For TaCo6W (P4/mmm), the biaxial strain in the (001) plane giving a volume per atom of 11.635 Å³, within 0.010 Å³, was sought. The runs used r2SCAN in GPAW 26.7.0. Runs were available for -0.8, 0, +0.8 and +1.6 %, and only for these.

At -0.8 %, the starting point, the result was 11.441 Å³. The result up to this point was too low, and stretching a crystal usually gives it more volume. The search accordingly moved to 0 %, where the value was 11.540 Å³. The straight line through the last two points crossed the target at about +0.77 %. At +0.8 %, the nearest setting, the result was 11.638 Å³. The search ended here, since the result was within the tolerance.

The runs described above are listed below in the order in which they were carried out.

<table>
<tr><th>strain (%)</th><th>volume per atom (Å³)</th></tr>
<tr><td>-0.8</td><td>11.441</td></tr>
<tr><td>0</td><td>11.540</td></tr>
<tr><td>0.8</td><td>11.638</td></tr>
</table>